### Crystals that contain lithium: selection by minimum direct gap

Goal: a minimum direct gap of 0.950 eV, within 0.100 eV, among 10 crystals that contain lithium. Method PBE+D3(BJ), program CP2K, one crystal per run. Before the runs, all structures had been relaxed with PBE.

Listed below: candidates and mean atomic mass (known beforehand).

```
candidate         mean atomic mass (u)
Li3Sb (P6_3/mmc)                  35.6
Li3As (P6_3/mmc)                  23.9
Li3P (P6_3/mmc)                   12.9
Li3Bi (P6_3/mmc)                  57.4
Li6MgO4 (P6_3mc)                  11.8
Li4CuAgP2 (R3m)                   32.6
CsLiTeO4 (I-4)                    47.3
Li7AgO4 (R-3m)                    18.4
LiAlO2 (R-3m)                     16.5
NaLiCu2O4 (P-1)                   27.6
```

The choice of candidates relies on earlier results for crystals that contain lithium, in which a higher mean atomic mass has mostly come with a smaller minimum direct gap.

The first candidate, Li6MgO4, gives 4.232 eV. Above target. The next candidate, Li3Sb, has a higher mean atomic mass of 35.6 u and returns 1.852 eV. A line through the last two points gives mean atomic mass near 44.6 u. CsLiTeO4, at 47.3 u, is nearest. Result 2.925 eV. Away from the target with CsLiTeO4, contrary to what mean atomic mass suggested. Continuing the search. Since the value is too high, the search moves to a higher mean atomic mass. Li3Bi, with 57.4 u, gives 0.955 eV. Accepted as the crystal looked for. Total: four runs.